To establish the biaxial strain in the (010) plane that gives CuAsS (Pnma) an in-plane stress of −0.77 GPa (tolerance 0.10 GPa), a series of LDA calculations was performed with CP2K. Runs are available at -1, -0.5, +0.5 and +1 % and at no other settings.

We began at +1 %, which yielded 1.47 GPa. The next setting, +0.5 %, was selected on physical grounds: the value so far was too high, and more stretching needs more tensile stress. This run gave 0.74 GPa. A linear estimate based on the last two runs places the target near −0.53 %. We therefore calculated at −0.5 %, the closest available setting, and obtained −0.72 GPa. With this value inside the tolerance, the search was concluded.

The table below lists all runs described above in the order in which they were carried out.

```
strain (%)  in-plane stress (GPa)
1                            1.47
0.5                          0.74
−0.5                        −0.72
```